The task is to find the thickness of a film with (110) faces at which the ionisation energy of GaSb (zinc blende) reaches 4.492 eV, within 0.007 eV. This is answered by calculations with PBEsol in GPAW 26.7.0. A run may be performed at each of the settings 4.3, 8.6, 13 and 17.3 Å, but at no other setting.

The initial calculation at 13 Å yields 4.514 eV. This exceeds the target. To learn which way to go, a second run is made at 4.3 Å, which gives 4.851 eV. The result moved away from the target. The next run is therefore made at 17.3 Å, on the other side, and gives 4.496 eV. This is within the tolerance, and the search ends here.

The table below summarises every run described so far, arranged in the order of execution.

| thickness (Å) | ionisation energy (eV) |
|---|---|
| 13 | 4.514 |
| 4.3 | 4.851 |
| 17.3 | 4.496 |